At which biaxial strain in the (0001) plane does the mean nearest-neighbour distance of Cd3Se2S (R3) reach 2.596 Å, to within 0.001 Å? Calculations with PET-OMAD-S in UPET answer the question. The available runs cover 0, +1, +2 and +3 % and nothing in between.

We start at 0 % and obtain 2.569 Å. It is known that stretching a crystal usually moves its atoms apart. With the current value too low, the search moves to +2 % and obtains 2.587 Å. A linear estimate from the last two results points to about +3.0 %. We run the nearest available setting, +3 %, and get 2.596 Å. With the target reached within the tolerance, no further runs are needed. In total the search took three runs.